### A set bulk modulus sought among crystals that contain hafnium

Of 15 crystals that contain hafnium, one was sought with a bulk modulus of 191 GPa, within 8 GPa. The bulk modulus was calculated candidate by candidate, using SevenNet-0+D3(BJ) in SevenNet 0.13.0.

Earlier calculations had given the formation energy for every candidate. These values are listed below.

```
candidate      structure  formation energy (eV/atom)
ZrHfGe2O8           C222                      -2.506
Ba2Hf2S5O         I4/mmm                      -2.242
CaHfBr6             Pmma                      -1.806
HfSi2GeO8           Cmm2                      -2.604
Zr3HfSe6S2            Pm                      -1.416
HfTiN2Cl2           Pmm2                      -1.817
KLaHf2O6            Pmm2                      -3.416
HfSiN2O               Cc                      -1.932
HfGeO4                Pc                      -2.679
Ba4Zr2HfPbO12     I4/mmm                      -3.013
BaSrHf2O6           Cmmm                      -3.504
Y4HfGe3O14          R-3m                      -2.963
HfZn2O4           spinel                      -2.234
Zr3Hf2O10           R-3m                      -3.470
Ba2Hf2S3O3          Fmmm                      -2.683
```

Among crystals that contain hafnium, a higher formation energy had mostly gone with a lower bulk modulus in earlier results. The search was steered by this. The search began with Zr3HfSe6S2. Result: 33 GPa. Result too low. Moved to a lower formation energy with Y4HfGe3O14 (-2.963 eV/atom): 190 GPa. That matched the target of 191 GPa within the tolerance, and the search among crystals stopped here.